## WSe2 (R3m): finding the pressure that gives the wanted minimum direct gap

We want the minimum direct gap of WSe2 (R3m) to be 1.722 eV, give or take 0.006 eV. The setting we change is the pressure. Each run is a PBE+D3(BJ) calculation in GPAW 26.7.0. Only a fixed set of settings can be run: 0, 1, 2 and 3 GPa.

First run: at 0 GPa, we get 1.673 eV. The first run sat at one end of the settings, and the value was too low. There is nowhere to go but the other way. So the next run uses 1 GPa, which gives 1.705 eV. Draw a straight line through the last two results. It hits the target near 1.5 GPa. We run at 2 GPa, the closest setting we have, and get 1.736 eV. The settings 1 GPa and 2 GPa are neighbours, and the target of 1.722 eV lies between their results. Neither result is within the tolerance, though. The closest is 2 GPa, with 1.736 eV. A straight line between the two results reaches the target at about 1.5 GPa.